We look for the biaxial strain in the (0001) plane at which GaSe (P6_3/mmc) has a mean nearest-neighbour distance of 2.4681 Å. A result within 0.0020 Å of this counts as a match. All runs use PBE+D3(BJ) in VASP. Only the following settings are open to us for calculations: -2.4, -1.2, 0, +1.2 and +2.4 %. Any answer must come from one of these.

We begin at 0 %. This first run gives 2.4598 Å. Let us use what we know from physics. The current value is too low, and stretching a crystal usually moves its atoms apart. That points us toward +2.4 %, and the calculation gives 2.4756 Å. If we draw a straight line through the last two results, it meets the target at roughly +1.3 %. We take the closest available setting, +1.2 %, and get 2.4676 Å. That result lies within the tolerance, and we can stop here. The search took three runs.